## Matching a required maximum zone-centre phonon frequency without LO shift within crystals that contain bismuth

Target: maximum zone-centre phonon frequency without LO shift of 185.10 cm⁻¹ (tolerance 30.00 cm⁻¹). Candidates: 15 crystals that contain bismuth. Method: PET-MAD-S 1.6, UPET, one candidate per run. Values of the mean nearest-neighbour distance, known from earlier calculations, are:

```
candidate,mean nearest-neighbour distance (Å)
Ag6SnBi (Pmm2),2.95
Bi2SO2 (I4/mmm),2.49
AlGaBiN (Pmm2),2.16
CaZn2BiP (Pmmm),2.63
InAu3Bi4 (P-3m1),2.94
SrLaBi (I4/mmm),3.45
CaMg2Bi2 (P-3m1),3.00
LuBi (rock salt),3.09
Cu3BiAs2P (P-6m2),2.39
Ga2InBi2P (P3m1),2.60
TaNbBi2O10 (Pm),1.95
Ag3Bi2AsSe6 (P-3m1),2.85
SnPbBi2 (P-6m2),3.07
Na3BiSbCl9 (P3m1),2.63
SrPd2BiAs (I4mm),2.74
```

For crystals that contain bismuth, earlier results indicate that the maximum zone-centre phonon frequency without LO shift is mostly lower where the mean nearest-neighbour distance is larger. Candidates are selected accordingly.

1. The search starts with Ag6SnBi, which gives 140.82 cm⁻¹.
2. The value is too low. Ag3Bi2AsSe6, whose mean nearest-neighbour distance is smaller at 2.85 Å, is calculated next and gives 187.81 cm⁻¹.

This is the crystal being searched for, and the search ends.